# Which biaxial strain in the (0001) plane gives AlInAsP (P3m1) the wanted mean nearest-neighbour distance

At which biaxial strain in the (0001) plane does AlInAsP (P3m1) reach a mean nearest-neighbour distance of 2.4999 Å, to within 0.0010 Å? This is settled by PBE calculations run in VASP 6.6.1. Runs can be done at -2.4, -1.6, -0.8 and 0 % only.

Run 1, at -2.4 %, comes out at 2.4731 Å. Current result is too low, and stretching a crystal usually moves its atoms apart. That points to -0.8 %, which comes out at 2.4916 Å. A straight line through the last two runs reaches the target near -0.08 %. The nearest available setting is 0 %, which gives 2.5005 Å. Close enough to 2.4999 Å. Done after three runs.